At what share of Ga replaced by In does GaN (zinc blende) arrive at a volume per atom of 12.66 Å³, give or take 0.20 Å³? The search below answers this with PBE calculations in Quantum ESPRESSO 7.5. Runs are available at 0, 25, 50, 75 and 100 % and at no other settings.

At 100 %, the opening run comes out at 16.01 Å³. The search began at the edge of the range, where the result turned out too high. That narrowed the options to settings on one side only, and the following run, with 75 %, gives 14.85 Å³. A linear estimate from the last two runs points to roughly 28 %, so the next run uses the nearest available setting, 25 %, and yields 12.74 Å³. This is within the tolerance of the target value, so no further runs are needed.

The table below lists every run described above, in the order in which it was carried out.

\begin{tabular}{lr}
\hline
share replaced (\%) & volume per atom (Å³) \\
\hline
100 & 16.01 \\
75 & 14.85 \\
25 & 12.74 \\
\hline
\end{tabular}